Finding the biaxial strain in the (0001) plane that gives Al4GaSbAs4 (R3m) a chosen volume per atom

For Al4GaSbAs4 (R3m) I look for the biaxial strain in the (0001) plane at which the volume per atom comes to 24.604 Å³, within 0.040 Å³, using PBE calculations in VASP 6.6.1. The runs I have available cover -2.4, -1.6, -0.8 and 0 % and nothing in between.

At 0 % I obtain 24.873 Å³. Since the value is too high and stretching a crystal usually gives it more volume, I shift to −0.8 %. The result there is 24.578 Å³. This is close enough to the target of 24.604 Å³, and the search ends after two runs.